The electron affinity of MgZn2HgS4 (P3m1) is to be brought to 4.12 eV, within 0.01 eV, by choosing the thickness of a film with (11-20) faces. Each run is a PBEsol calculation in GPAW. Calculations can only be run at the following settings: 3.9, 5.9, 7.8 and 9.8 Å.

At 5.9 Å the result is 3.89 eV.

Too low, but the direction cannot be judged from one point. A second run at 3.9 Å gives 3.75 eV.

Reversing direction, at 7.8 Å the result is 4.12 eV.

That lies within the tolerance, and the search is complete after three runs.